**AlAs (zinc blende): reaching a set volume per atom by adjusting share of As replaced by Sb**

I am looking for the share of As replaced by Sb at which the volume per atom of AlAs (zinc blende) comes to 26.249 Å³ (within 0.300 Å³), using rSCAN in VASP. I can only run calculations at the following settings: 0, 25, 50, 75 and 100 %.

My first calculation was at 0 %. The result is 22.846 Å³. First run: extreme setting, value too low. Remaining settings lie on one side. Run at 50 % gives 26.063 Å³. With that, the target of 26.249 Å³ is met within the tolerance, after two runs in total.